## Which of the crystals that contain silicon has the wanted density

The task: find, among 12 crystals that contain silicon, a crystal whose density equals 5.2 g/cm³ to within 0.1 g/cm³. r2SCAN calculations in VASP 6.6.1 handle one candidate at a time. The table below lists the known mean atomic mass of each candidate.

| candidate | structure | mean atomic mass (u) |
|---|---|---|
| Mg2SiGeN4 | Pc | 25.7 |
| SiSn3 | I-42d | 96.1 |
| Si2GeSn3N8 | Pm | 42.6 |
| HfSiGe2O8 | Cmmm | 40.0 |
| CoNi3Si4 | Pmc2_1 | 43.4 |
| ZrTiSi2Ge2 | P2 | 56.8 |
| SiGeSn2 | C222 | 84.5 |
| LaZn3SiPb | P6_3/mmc | 95.1 |
| ZrTi3Si4 | Pmc2_1 | 43.4 |
| SiO2 | P4_2/mnm | 20.0 |
| SiGeSn4O8 | P3m1 | 50.3 |
| Si2Ge2SnC | Cm | 55.4 |

To choose candidates, we use a trend from earlier results: among crystals that contain silicon, a higher mean atomic mass mostly comes with a higher density. The search begins with LaZn3SiPb and obtains 7.5 g/cm³. The result exceeds the target. Next comes Si2GeSn3N8, whose mean atomic mass is lower at 42.6 u, and it yields 5.3 g/cm³. The result satisfies the target 5.2 g/cm³, so the search ends here. It takes two runs.